The goal is a density of 5.996 g/cm³ for HfTiS2O2 (Cmmm), within 0.030 g/cm³. The setting varied is the pressure. Calculations use PBE+U in VASP 6.6.1. The available settings are limited to 0, 4, 8, 12 and 16 GPa.

Run one uses 16 GPa. It yields 6.187 g/cm³. The current value is too high. It is known that pressure raises the density. The search therefore moves to 12 GPa, which gives 6.059 g/cm³. The direction was right, but the step was too small. A run at 8 GPa, further along, follows. The result is 5.920 g/cm³. The search ends without a match. The settings 8 GPa and 12 GPa are adjacent, and their results bracket the target of 5.996 g/cm³. Neither is close enough. The nearest result is 6.059 g/cm³, from 12 GPa. Interpolating linearly between them gives about 10.2 GPa.